Among 8 crystals that contain copper, one with a density of 5.13 g/cm³ is sought. The tolerance is 0.05 g/cm³. Candidates are calculated one after the other with HSE06 in VASP 6.6.1.

For all candidates, the mean atomic mass is known in advance. The values follow.

```
candidate    structure  mean atomic mass (u)
GaCd2CuS4        I-42m                    61
YCuO2             R-3m                    46
CdCu2SiTe4         I-4                    97
Cu2SiSeS2         Imm2                    50
Ga2Cu2Te3S          C2                    85
Zn2GaCuS4        I-42m                    49
ZnCuAgSnSe4         P1                    84
Cu2HgSnTe4        Fmm2                   120
```

Earlier results for crystals that contain copper show a trend. Those with a higher mean atomic mass mostly have a higher density. This guides the choice. The rule applies only to crystals that contain copper. The opening candidate is CdCu2SiTe4, with a result of 5.69 g/cm³. Too high. The next pick is ZnCuAgSnSe4, whose mean atomic mass is lower, at 84 u. The result is 5.58 g/cm³. That is too high. The next candidate has a lower mean atomic mass. It is GaCd2CuS4, with a mean atomic mass of 61 u. It gives 4.55 g/cm³. No crystal was found. By the guiding rule, the mean atomic mass should lie between 61 u and 84 u. None of the remaining candidates has a mean atomic mass in that window. The nearest value was 5.58 g/cm³, for ZnCuAgSnSe4. The target was 5.13 g/cm³.